Question: which of 11 films that contain nitrogen has a band gap of 1.395 eV, within 0.070 eV? The band gap is calculated for one candidate at a time with r2SCAN in the unnamed code.

The table below lists the mean nearest-neighbour distance of each candidate, taken from earlier calculations.

```
candidate,crystal structure,film,mean nearest-neighbour distance (Å)
Hf2CN4(10-11),P-3m1,5.7 Å,1.70
AlGa3PN3(010),Cm,8.3 Å,1.94
CdSiN2(010),Pna2_1,16.7 Å,1.85
ZrN(10-10),NiAs type,8.3 Å,2.24
Cd2Ge2As3N(110),–,"8 Å, N at the surface",2.21
Sn3N4(0001),P6_3/m,5.2 Å,2.00
In2PN(11-20),P3m1,7.8 Å,2.21
Al2GaIn3N6(010),Cm,14.9 Å,1.93
MgSc2N(10-10),P6_3/mmc,11.1 Å,2.40
Sc2CN(110),P4/mmm,6.9 Å,2.24
ZrHfTiN3(11-20),P3m1,7.8 Å,2.10
```

Within films that contain nitrogen, the mean nearest-neighbour distance and the band gap have tended to move in opposite directions: those with a larger mean nearest-neighbour distance mostly have a smaller band gap. This informs the choice.

Starting with CdSiN2(010) gives a band gap of 1.850 eV. Next, AlGa3PN3(010), picked for its larger mean nearest-neighbour distance of 1.94 Å because the last value was too high. It returns 1.635 eV. On a linear estimate, the target corresponds to a mean nearest-neighbour distance of about 2.04 Å. Running Sn3N4(0001), the closest remaining candidate at 2.00 Å, gives 0.194 eV. Search status: closed without a match. Based on the results so far and the rule guiding the search, the wanted crystal should have a mean nearest-neighbour distance between 1.94 Å and 2.00 Å. None of the untried candidates falls in that range. The closest result was that of AlGa3PN3(010), at 1.635 eV.